Which strain along [010] under uniaxial stress brings the volume per atom of BaSbCl (Cc) to 38.35 Å³, give or take 0.01 Å³? The answer comes from PBE calculations in VASP 6.6.1. The data set covers 0, +0.5, +1 and +1.5 % and no intermediate settings.

Starting at +1 % gives a value of 38.22 Å³. The value so far is too low. Since stretching a crystal usually gives it more volume, the next run uses +1.5 %, which gives 38.35 Å³. This meets the target: at +1.5 % the value is 38.35 Å³, close enough to 38.35 Å³, after two runs in all.